**Selecting from crystals of space group I4_1/a by volume per atom**

The question is which of 10 crystals of space group I4_1/a has a volume per atom of 10.75 Å³, within 0.70 Å³. The volume per atom is calculated for one candidate at a time with r2SCAN in the unnamed code.

Each candidate's mean atomic mass, known beforehand, appears in the table below.

\begin{tabular}{lr}
\hline
candidate & mean atomic mass (u) \\
\hline
LuNbO4 & 55.31 \\
BaWO4 & 64.19 \\
NiCu2O4 & 35.68 \\
BaWSe4 & 106.18 \\
ZnMoO4 & 37.55 \\
ZrTiO4 & 33.85 \\
LuSbO4 & 60.12 \\
BaWS4 & 74.90 \\
YNbO4 & 40.97 \\
NbO2 & 41.63 \\
\hline
\end{tabular}

The choice draws on earlier results for crystals of space group I4_1/a: those with a higher mean atomic mass mostly show a larger volume per atom.

Starting with NiCu2O4, the calculation gives 9.53 Å³. Since the result is below the target, the next candidate has a higher mean atomic mass. The choice is ZnMoO4 (37.55 u), which gives 11.24 Å³. Here the search stops, since this crystal meets the target within the tolerance.